# Strain along [100] under uniaxial stress as a handle on the density of GaIn3Te3Se (Immm)

For GaIn3Te3Se (Immm), we want the strain along [100] under uniaxial stress that gives a density of 6.445 g/cm³ within 0.004 g/cm³. Calculations with r2SCAN in VASP settle this. The set of possible settings is limited to 0, +0.8, +1.6 and +2.4 %.

At 0 %, the first result is 6.507 g/cm³.

Our value is too high. It is known that stretching a crystal usually lowers its density. Following that, we try +0.8 % and obtain 6.476 g/cm³.

From the last two runs, a linear estimate places the target at about +1.60 %. At +1.6 %, the nearest available setting, we obtain 6.446 g/cm³.

This meets the target of 6.445 g/cm³ within the tolerance, so no further runs are needed. In total the search took three runs.